The workflow calculates the Debye temperature of 14 crystals that contain aluminium, one at a time. It stops when a result lies within 10.00 K of 296.55 K. The calculations use r2SCAN in the unnamed code. Earlier calculations provide the starting data. The table lists the volume per atom for each candidate.

```
candidate	structure	volume per atom (Å³)
Al3Cd	P-6m2	17.6
AlGaO3	cubic perovskite	9.5
Al5CuRuW	P4/mmm	14.1
TiTaAlW	F-43m	16.2
Nb6AlIr	Pm-3	17.2
Al3Rh	Cu3Au type	14.2
ThLuAl6	P-6m2	20.0
Zr3AlN	Cmcm	17.5
Al3As2P	Imm2	22.1
AlCuAgIr	P3m1	14.4
AlSb	zinc blende	29.5
Ta3AlRu2	P4/mmm	16.2
Al5AsN4	I-4	12.2
AlCuPt2	P3m1	14.2
```

In earlier results for crystals that contain aluminium, the volume per atom and the Debye temperature mostly move in opposite directions. Candidates with a larger volume per atom are therefore expected to have a lower Debye temperature. This guides the choice.

The search starts with ThLuAl6. The result is 353.56 K. The value exceeds the target. A crystal with a larger volume per atom is chosen next: Al3As2P, at 22.1 Å³. It gives 446.81 K. The result for Al3As2P moved away from the target, against the rule of thumb. So the volume per atom is not all that counts. The search continues. Since the value is too high, the next crystal needs a larger volume per atom. AlSb has a volume per atom of 29.5 Å³. Its calculated value is 298.13 K. This is the crystal the search was looking for. It was found after three runs.